Our question concerns BN (wurtzite): which share of N replaced by P yields a volume per atom of 5.664 Å³ within 0.300 Å³? We proceed by running r2SCAN+D4 calculations in the unnamed code. Since calculations could be done at 0, 33.3, 66.7, 83.3 and 100 % only, the question must be answered among these values.

The search opens with a run at 66.7 %, which gives 9.479 Å³.
The result lies above the target, and the direction is not yet known, so we add a run at 100 %. It gives 11.551 Å³.
From a straight line through the two latest points, the target should lie at roughly 5 %. A run at 0 %, the nearest setting to this, yields 5.862 Å³.
That is close enough to 5.664 Å³, and the search stops after three runs.